### Search over pressure for the density of NbWO4 (Cmmm)

Goal: find the pressure at which the density of NbWO4 (Cmmm) reaches 8.34 g/cm³, within 0.01 g/cm³. Calculations with PBEsol in CP2K. The grid of settings is fixed at 0, 2, 4 and 6 GPa, so every run has to use one of these.

At 2 GPa the result is 8.40 g/cm³. As pressure raises the density, a value that is too high calls for a step toward 0 GPa. That run gives 8.34 g/cm³. This result is close enough to 8.34 g/cm³, and the search ends.